For Mg3As2 (P-3m1) we seek the biaxial strain in the (10-10) plane that brings its density to 3.448 g/cm³, allowing a tolerance of 0.007 g/cm³. The calculations are run with PBE+D3(BJ) in CP2K 2026.2. The settings at which a run can be made are -2, -1, 0, +1 and +2 %, and none besides.

We begin at +1 % and obtain 3.466 g/cm³. It is known that stretching a crystal usually lowers its density. With the present result too high, that points us towards +2 %, and the calculation there gives 3.431 g/cm³. The target of 3.448 g/cm³ lies between the results for +1 % and +2 %, which are neighbouring settings, but neither result is within the tolerance. The closer of the two is +2 %, with 3.431 g/cm³. A straight line between the two results reaches the target at about +1.5 %.